Screening crystals of three elements for a given value of band gap

Which of 9 crystals of three elements has a band gap of 5.625 eV, within 0.100 eV? The band gap is calculated with PBE0 in PySCF, one candidate at a time. The calculations start from structures that had been relaxed beforehand with r2SCAN.

The following table lists the candidates and their mean atomic masses, which are already known.

```
candidate,structure,mean atomic mass (u)
SiGeO4,Cmmm,27
Al2InSb3,I-4m2,89
HfTiO4,P-4m2,48
Al3Sb2As,I-4m2,67
SnPb3S4,Pmm2,109
AlIn3P4,P-43m,62
Al3InAs4,Amm2,62
InAlSb2,P3m1,96
CsAuSe,Cmcm,136
```

Since earlier results for crystals of three elements show that those with a higher mean atomic mass mostly have a smaller band gap, the mean atomic mass of each candidate offered a guide to where its band gap would lie. The first result is that of Al3InAs4: 2.520 eV. This is too low, so a crystal with a lower mean atomic mass is next: SiGeO4, whose mean atomic mass is 27 u. It gives 5.683 eV. This matches the target of 5.625 eV, so the search stops with this crystal.